# Setting the lattice parameter a of Rb3Au3Sb2 (R-3m) by varying the share of Rb replaced by K

We determine the share of Rb replaced by K at which Rb3Au3Sb2 (R-3m) has a lattice parameter a of 6.382 Å. The tolerance is 0.010 Å. Calculations use r2SCAN+D3(BJ) as implemented in VASP. Calculations are available only at 0, 33.3, 66.7 and 100 %.

The initial setting is 100 %. It yields 6.176 Å.
A value that is too low results from the first, extreme setting. Only the settings on one side stay in play. 66.7 % follows and gives 6.284 Å.
The last two runs define a straight line. This line meets the target at about 36 %. We use 33.3 %, the nearest available setting, and obtain 6.384 Å.
The target, 6.382 Å, is thus met within the tolerance. In total the search took three runs.

The table below gives every run in chronological order.

| share replaced (%) | a (Å) |
|---|---|
| 100 | 6.176 |
| 66.7 | 6.284 |
| 33.3 | 6.384 |